The aim is to establish the biaxial strain in the (001) plane for which the band gap of KLaHfSnO6 (P4mm) lies within 0.020 eV of 2.572 eV. To this end, runs at several settings were made with PBEsol in VASP. Calculations can be performed only at the following settings: 0, +1.2, +2.4 and +3.6 %.

The initial run is made at 0 %. It gives 2.928 eV.

A value that is too high at the extreme setting used first confines the search to one side. Accordingly, the next run is made at +1.2 % and gives 2.808 eV.

According to a straight line through the last two points, the target lies at about +3.6 %. Of the available settings, +3.6 % is nearest. It yields 2.576 eV.

This value lies within the tolerance, so no further runs are needed.

The table below records each run in the sequence in which it was performed.

| strain (%) | band gap (eV) |
|---|---|
| 0 | 2.928 |
| 1.2 | 2.808 |
| 3.6 | 2.576 |